Which of the palladium-doped crystals that contain nickel has the wanted substitution energy

The search covers 11 palladium-doped crystals that contain nickel. The goal is a substitution energy of -0.6 eV, within 0.1 eV. Each candidate is calculated in turn with PET-OMat-S in UPET 0.3.1. Earlier calculations give the distance to the site's neighbours for each candidate. They are listed below.

| candidate | crystal structure | defect | mean distance to neighbours (Å) |
|---|---|---|---|
| NiPtSi2 | Pmn2_1 | Pd-doped, cell of 32 atoms | 2.66 |
| MnNiSb | half-Heusler | Pd-doped, cell of 24 atoms | 2.65 |
| FeNiB | Amm2 | Pd-doped, cell of 24 atoms | 2.54 |
| NiAs2 | Pnnm | Pd-doped, cell of 24 atoms | 2.50 |
| Al4Co2NiIr | P4/mmm | Pd-doped, cell of 32 atoms | 2.72 |
| Al3CoNiPt | C2/m | Pd-doped, cell of 24 atoms | 2.75 |
| Ni | fcc | Pd-doped, cell of 27 atoms | 2.53 |
| NiSi2 | fluorite | Pd-doped, cell of 24 atoms | 2.45 |
| Ni3Pt | Cu3Au type | Pd-doped, cell of 32 atoms | 2.58 |
| NiPt | P4/mmm | Pd-doped, cell of 32 atoms | 2.66 |
| HfNi5 | F-43m | Pd-doped, cell of 24 atoms | 2.82 |

Earlier results for palladium-doped crystals that contain nickel show that a larger distance to the site's neighbours mostly goes with a lower substitution energy. This guides the choice among the candidates.

1. The search starts with Pd-doped NiPtSi2, whose substitution energy is -0.2 eV.
2. That is too high. The next candidate has a larger distance to the site's neighbours. It is Pd-doped Al3CoNiPt, at 2.75 Å, and it gives 0.3 eV.
3. This is a step away from the target, contrary to the rule of thumb. The distance to the site's neighbours of Pd-doped Al3CoNiPt did not predict it well. The search continues. Since the value is too high, we pick Pd-doped HfNi5, whose distance to the site's neighbours is larger at 2.82 Å. The calculation gives -0.6 eV.

This crystal is the one sought. No further candidates need checking.